The question is which of 12 crystals of space group Cmmm has a transverse speed of sound of 3.4 km/s. A tolerance of 0.1 km/s is allowed. Each candidate is calculated one at a time with MACE-MPA-0 in MACE 0.3.16. The mean nearest-neighbour distance of every candidate is known from earlier calculations. It is shown below.

```
candidate   mean nearest-neighbour distance (Å)
SiGeO4                                    1.825
Fe4Co3Pt                                  2.495
HfSn3Se8                                  2.767
Sr3HfTa2O9                                2.203
ZrHf2NbO8                                 2.084
TaSO                                      2.194
Hf2SiGeO8                                 1.878
ScNi4Pt                                   2.471
VGaO4                                     1.910
Ca8Bi4SO                                  2.758
Ti3NbN4                                   2.120
HfTiCo4Ge4                                2.424
```

The choice rests on earlier results for crystals of space group Cmmm. There, a larger mean nearest-neighbour distance mostly comes with a lower transverse speed of sound.

The search begins with Fe4Co3Pt. It gives 2.8 km/s.

The result lies below the target. So we move to a smaller mean nearest-neighbour distance. HfTiCo4Ge4, with 2.424 Å, gives 2.7 km/s.

This result of HfTiCo4Ge4 runs against the guide. So the mean nearest-neighbour distance is not the only thing that counts. We go on with the search. To raise the result, a candidate with a smaller mean nearest-neighbour distance is needed. Sr3HfTa2O9, at 2.203 Å, gives 3.1 km/s.

A linear estimate asks for a mean nearest-neighbour distance of about 2.037 Å. Of the remaining crystals, ZrHf2NbO8 is nearest, with 2.084 Å. This gives 3.4 km/s.

This matches the target of 3.4 km/s. The crystal sought is found after four runs.